The question: which of 10 sheets that contain selenium has an effective hole mass of 0.90 mₑ, within 0.04 mₑ? The effective hole mass is calculated with rev-vdW-DF2 in CP2K, for one candidate at a time. The calculations used structures already relaxed with a different method, PBE+D3(BJ). Each candidate's band gap is already known from earlier work. Here they are.

| candidate | form | band gap (eV) |
|---|---|---|
| MoSe2 | 3 layers | 0.916 |
| W2MoSe3S3 | 2 layers | 1.160 |
| ZrSeS | 2 layers | 0.498 |
| ZrHf2Se4S2 | single layer | 0.559 |
| HfSe2 | single layer | 0.616 |
| WSeS | 2 layers | 0.987 |
| Cu2WSe2S2 | 2 layers | 1.211 |
| WMoTeSe3 | single layer | 1.349 |
| Hf3Se2S4 | single layer | 0.868 |
| ZnSnSe2 | single layer | 1.335 |

In sheets that contain selenium, band gap and effective hole mass mostly move together. Those with a larger band gap tend to have a larger effective hole mass. We choose with this in mind.

The first candidate is WSeS. Its effective hole mass comes out at 1.08 mₑ.

The result is above the target. We move to MoSe2, with a smaller band gap of 0.916 eV. Its result is 0.89 mₑ.

This is the crystal we were looking for.